Calculations with AM05 in VASP 6.6.1, performed for one candidate at a time, were used to find which of 17 crystals of two elements has a density of 11.78 g/cm³, within 0.50 g/cm³. The mean atomic mass of each candidate is already known and listed below.

```
candidate,mean atomic mass (u)
InBi (P4/nmm),161.9
TiO (WC type),31.9
BeTe (zinc blende),68.3
SiC (rock salt),20.0
CO2 (I-42d),14.7
Cu3Au (Cu3Au type),96.9
TaP (I4_1md),106.0
AlN (wurtzite),20.5
CuPt (P4/nmm),129.3
TiC (WC type),29.9
CsMg3 (Pmm2),51.5
FeSi2 (P4/mmm),37.3
LaS (rock salt),85.5
KI (rock salt),83.0
IrW (Pmma),188.0
BaO2 (I4/mmm),56.4
AlRu (CsCl type),64.0
```

In earlier results for crystals of two elements, those with a higher mean atomic mass were mostly found to have a higher density, and the candidates were selected accordingly.

With AlN as the first candidate, the density is 3.26 g/cm³.

With the value below the target, we turned to TaP, whose mean atomic mass is higher at 106.0 u, giving 11.46 g/cm³.

This crystal is therefore the one sought, and the search ended after two runs.